At what strain along [010] under uniaxial stress does the band gap of Si2GeN4 (P1) come to 3.692 eV (within 0.004 eV)? To find out, we ran PBEsol calculations in Quantum ESPRESSO. Runs can only be done at the following settings: -0.5, 0, +0.5 and +1 %.

The first result, at 0 %, is 3.667 eV. That is too low, and from one run we cannot tell which way to go, so the second run is at -0.5 %. It gives 3.692 eV. This is close enough to the target of 3.692 eV, which ends the search after two runs.